This part of the data set looks for a crystal among 12 crystals of space group P3m1 whose effective hole mass is 0.56 mₑ, to within 0.01 mₑ. Candidates are calculated one after the other with GLLB-SC in GPAW 26.7.0. The calculations start from crystal structures that had previously been relaxed with PBEsol.

Earlier calculations supply the band gap of the candidates, and the table below gathers these values.

\begin{tabular}{lr}
\hline
candidate & band gap (eV) \\
\hline
MgZn5S6 & 3.95 \\
ZnBeS2 & 4.90 \\
Al4GaInAs6 & 1.32 \\
Zn2Be2Te2SeS & 2.15 \\
MgZn5Se6 & 2.54 \\
Zn2TeSe & 1.12 \\
B3BiSbAs & 0.62 \\
Zn2Pb2Te2SeS & 1.41 \\
ZnHgPbS3 & 1.89 \\
Mg4TeSe3 & 3.53 \\
Mg2Cd4Te3Se3 & 1.38 \\
AlGa2P3 & 2.64 \\
\hline
\end{tabular}

Since earlier results for crystals of space group P3m1 show that those with a larger band gap mostly also have a larger effective hole mass, the band gap served as a guide in choosing the next candidate.

1. The search starts with B3BiSbAs, whose effective hole mass comes out at 0.19 mₑ.
2. Being below the target, this calls for a larger band gap. The next candidate is therefore MgZn5S6, whose band gap of 3.95 eV leads to 0.56 mₑ.

This crystal is therefore the one the search was looking for, found after two runs.